**Screening of crystals that contain iron for a chosen density of states near the Fermi level**

One at a time, 11 crystals that contain iron are calculated with revPBE in SIESTA 5.4.2 until one gives a density of states near the Fermi level of 0.621 states/eV per atom within 0.020 states/eV per atom. Crystal structures were relaxed beforehand with PBE. The mean atomic mass of each candidate is already known and listed below.

<table>
<tr><th>candidate</th><th>structure</th><th>mean atomic mass (u)</th></tr>
<tr><td>Fe3Co2Ni</td><td>P4/mmm</td><td>57.3</td></tr>
<tr><td>Fe4Pt</td><td>I4/mmm</td><td>83.7</td></tr>
<tr><td>FeCo9</td><td>P-6m2</td><td>58.6</td></tr>
<tr><td>MnFeNi6</td><td>P4/mmm</td><td>57.9</td></tr>
<tr><td>Fe3Co2Pt</td><td>Cmmm</td><td>80.1</td></tr>
<tr><td>Ba2NbFeO6</td><td>P4/mmm</td><td>51.9</td></tr>
<tr><td>FeCo2SnC</td><td>P4/mmm</td><td>60.9</td></tr>
<tr><td>Fe3Co2Pd</td><td>P4/mmm</td><td>65.3</td></tr>
<tr><td>FePt9</td><td>P-6m2</td><td>181.2</td></tr>
<tr><td>MnIn2FeO6</td><td>R3</td><td>43.6</td></tr>
<tr><td>MnFeSb2O6</td><td>R3</td><td>45.0</td></tr>
</table>

Guided by earlier results for crystals that contain iron, in which a higher mean atomic mass mostly accompanies a higher density of states near the Fermi level, the search picks candidates accordingly. We begin with Ba2NbFeO6, obtaining 0.221 states/eV per atom. A higher mean atomic mass is needed, and Fe4Pt (83.7 u) is calculated next, returning 0.854 states/eV per atom. From a straight line through the two latest points, the target lies near a mean atomic mass of 72.0 u. We calculate Fe3Co2Pd, at 65.3 u, and obtain 0.628 states/eV per atom. Matching the target of 0.621 states/eV per atom, this crystal is the one sought, found after three runs.